## Finding the biaxial strain in the (001) plane that gives MnGe3Se2S2 (Imm2) a set strain normal to the plane

At which biaxial strain in the (001) plane does the strain normal to the plane of MnGe3Se2S2 (Imm2) come to 0.9 %, within 0.1 %? We find out with PBE in VASP 6.6.1. Only a fixed set of settings is available: -3, -1.5, +1.5 and +3 %.

We start at +3 %. The result is −0.7 %. Our current result is too low. Because a crystal that is stretched in a plane usually gets thinner across it, we choose −1.5 % next. That run gives 0.5 %.

We draw a straight line through the last two results. It hits the target near −3.0 %. We run at −3 %, the closest setting, and get 1.2 %. We find no suitable setting. The target of 0.9 % falls between the results for the neighbouring settings −3 % and −1.5 %. Both lie outside the tolerance. Of the two, −3 % comes closest with 1.2 %. Interpolating in a straight line, we estimate the target at about −2.4 %.